At which biaxial strain in the (001) plane does HfTi3Si4 (Pmn2_1) reach a volume per atom of 15.38 Å³, within 0.02 Å³? We settle this with PW91 calculations done in SIESTA. The available settings are -1.5, -1, -0.5 and 0 %, and any answer must come from this list.

Our first calculation was done at 0 %. It gives 15.61 Å³. Our current value was too high. Physics helps here: stretching a crystal usually gives it more volume. That fixes the side of the next setting, -0.5 %, and the run there gave 15.50 Å³. The last two runs define a straight line that crosses the target at about -1.05 %. At -1 %, the closest setting we can use, the result is 15.38 Å³. This lies close enough to the target value of 15.38 Å³, so no further runs are needed.